### Identifying, among crystals of space group P4_2/mnm, a crystal of given formation energy

The task is to find which of 10 crystals of space group P4_2/mnm has a formation energy of −2.0374 eV/atom, within 0.1000 eV/atom. The formation energy is calculated for one candidate at a time with MACE-MPA-0 in MACE 0.3.16. The candidates and their volume per atom, known from earlier calculations, are as follows.

| candidate | volume per atom (Å³) |
|---|---|
| WS2 | 18.146 |
| Ta2Al | 17.166 |
| MgP2O6 | 8.221 |
| MgTa2O6 | 11.771 |
| AlN | 11.112 |
| Ta2ZnO6 | 11.888 |
| Be3B2O6 | 7.025 |
| MgAs2O6 | 9.914 |
| Na3PtO2 | 16.725 |
| SiO2 | 8.121 |

The selection relies on a trend seen in earlier results for crystals of space group P4_2/mnm: a larger volume per atom mostly accompanies a higher formation energy. For the first candidate, Be3B2O6, the formation energy comes out as −2.4929 eV/atom. Since the value falls short of the target, the search moves to a larger volume per atom and takes MgP2O6 (8.221 Å³). Its result is −2.0691 eV/atom. The result agrees with the target of −2.0374 eV/atom within the tolerance, and this crystal is therefore the one that was sought.